Selecting from crystals that contain nitrogen by mean nearest-neighbour distance

Among 8 crystals that contain nitrogen, we look for a mean nearest-neighbour distance of 1.9029 Å, within 0.0100 Å. The mean nearest-neighbour distance of each candidate is calculated in turn, with PET-OMat-S in UPET.

The mean atomic mass of all candidates is known beforehand and is given in the table.

| candidate | structure | mean atomic mass (u) |
|---|---|---|
| AlAs2N3 | R3 | 36.47 |
| CdGe2SnN4 | Cm | 54.05 |
| Mg2NbBiN4 | I-4m2 | 50.82 |
| BaNa2BrN | P4/mmm | 55.44 |
| AlFe6PN2 | I-42m | 42.10 |
| NbMo2CN2 | P-6m2 | 54.14 |
| Nb2CN | Imma | 52.96 |
| Mg3SiGe2N6 | P31c | 27.53 |

Earlier results for crystals that contain nitrogen show that those with a higher mean atomic mass mostly have a larger mean nearest-neighbour distance. We use this to guide the choice. The search starts at Nb2CN, and the mean nearest-neighbour distance we obtain is 2.1944 Å. To bring the result down, we pick a crystal with a lower mean atomic mass, namely AlFe6PN2 at 42.10 u. The calculation gives 1.9906 Å. Drawing a straight line through the two latest results, we expect the target at a mean atomic mass of about 37.43 u. We take AlAs2N3, at 36.47 u, and obtain 1.9086 Å. So this crystal fits the target within the tolerance, and we stop here.